Setting pressure for a target band gap in InAgMo2O8 (I-4)

This entry seeks the pressure at which InAgMo2O8 (I-4) has a band gap of 0.814 eV. A deviation of 0.010 eV is accepted. The runs use PBE in GPAW. Only the settings 0, 5, 10, 15 and 20 GPa are available for runs.

The search starts at 0 GPa. The value there is 0.850 eV. The opening run used the extreme setting at one end. Its value lay above the target. The remaining candidates all lie on one side of it. Of these, 5 GPa comes next. It yields 0.819 eV. The tolerance is met. The search is complete after two runs.